Here the task was to find, among 10 crystals of space group P6_3/mmc, a crystal with an elastic constant C33 of 200 GPa (tolerance 6 GPa). We worked through them one by one with SevenNet-0 calculations in SevenNet. The table below gave the mean nearest-neighbour distance for every candidate, taken from earlier calculations.

```
candidate  mean nearest-neighbour distance (Å)
NaFeSn                                  2.8557
Ni2AuSn3                                2.5980
MnHI                                    2.1711
Zr2TaC                                  2.4886
Zn4AlInO7                               1.9808
Zr2InC                                  2.5318
GaInSe3                                 2.6249
BaTiTe3                                 3.0053
ZrNi2Sb                                 2.6128
InAuPd                                  2.7582
```

The choice was guided by earlier results for crystals of space group P6_3/mmc, where those with a larger mean nearest-neighbour distance mostly had a lower elastic constant C33. Our first calculation was for Ni2AuSn3 and gave an elastic constant C33 of 154 GPa. Since the result was below the target, we moved to a smaller mean nearest-neighbour distance and took Zr2TaC (2.4886 Å), which gave 201 GPa. That matched 200 GPa, which made this the crystal we had been after.